Which of 16 crystals of space group R3m has a maximum zone-centre phonon frequency without LO shift of 215.3 cm⁻¹, within 20.0 cm⁻¹? We calculate the maximum zone-centre phonon frequency without LO shift with LDA in VASP 6.6.1, one candidate at a time. From earlier calculations, the volume per atom of each candidate is known:

```
candidate   volume per atom (Å³)
VSbC2                       16.0
TaSbC2                      18.2
NbSbC2                      18.1
Ga4InN5                     11.9
Cd2Sn2Se3S                  23.1
MoAsBr                      19.3
Zn2AsBr                     23.6
In2TeSe                     30.8
AlSbAsP                     26.0
CdGeN2                      13.3
AlBAs2                      17.8
AlAgSeS                     22.3
MoS2                        16.9
CdHgSeS                     26.1
SiGe3                       21.8
GeS                         18.9
```

Among crystals of space group R3m, earlier results link volume per atom and maximum zone-centre phonon frequency without LO shift: those with a larger volume per atom mostly have a lower maximum zone-centre phonon frequency without LO shift. This helps us pick.

1. The search begins with MoAsBr, which gives 311.8 cm⁻¹.
2. The result is above the target. Next: a crystal with a larger volume per atom, namely AlAgSeS (22.3 Å³). Result: 518.9 cm⁻¹.
3. The result for AlAgSeS moved away from the target. This goes against the rule of thumb. So volume per atom is not all that counts. The search goes on. Since the result is too high, we choose a crystal with a larger volume per atom. This is CdHgSeS, at 26.1 Å³. Its result is 259.7 cm⁻¹.
4. Since the result is too high, we choose a crystal with a larger volume per atom. This is In2TeSe, at 30.8 Å³. Its result is 212.0 cm⁻¹.

This crystal meets the target of 215.3 cm⁻¹. The search ends after four runs.